### Selecting from crystals that contain tungsten by density of states near the Fermi level

This section describes a search among 12 crystals that contain tungsten for a density of states near the Fermi level of 0.239 states/eV per atom, within a tolerance of 0.030 states/eV per atom. Each candidate was calculated in turn with MS2 as implemented in GPAW 26.7.0. The geometries entering these calculations come from a prior relaxation with r2SCAN.

The table below lists the mean atomic mass of each candidate, which is already known.

<table>
<tr><th>candidate</th><th>structure</th><th>mean atomic mass (u)</th></tr>
<tr><td>BaWO3</td><td>cubic perovskite</td><td>74</td></tr>
<tr><td>HfW</td><td>P4/mmm</td><td>181</td></tr>
<tr><td>WMoSi3Ge</td><td>Amm2</td><td>73</td></tr>
<tr><td>TaWSi2</td><td>R-3m</td><td>105</td></tr>
<tr><td>TaReW</td><td>Amm2</td><td>184</td></tr>
<tr><td>W2MoC3</td><td>P-6m2</td><td>83</td></tr>
<tr><td>WMoC2</td><td>Pmm2</td><td>76</td></tr>
<tr><td>HfW</td><td>R-3m</td><td>181</td></tr>
<tr><td>VW2Si4Ge2</td><td>C2/m</td><td>75</td></tr>
<tr><td>TaWMo</td><td>Amm2</td><td>154</td></tr>
<tr><td>TiAl6W</td><td>C2/m</td><td>49</td></tr>
<tr><td>NbWMoSi6</td><td>Imm2</td><td>60</td></tr>
</table>

Earlier results for crystals that contain tungsten show that those with a higher mean atomic mass mostly have a higher density of states near the Fermi level. We use this to guide the choice of candidates.

For the first candidate, TaWSi2, the calculation yields a density of states near the Fermi level of 0.727 states/eV per atom. This is too high, so the next candidate should have a lower mean atomic mass. We chose TiAl6W, with a mean atomic mass of 49 u, which gives 0.220 states/eV per atom. With this result, the crystal is identified after two runs.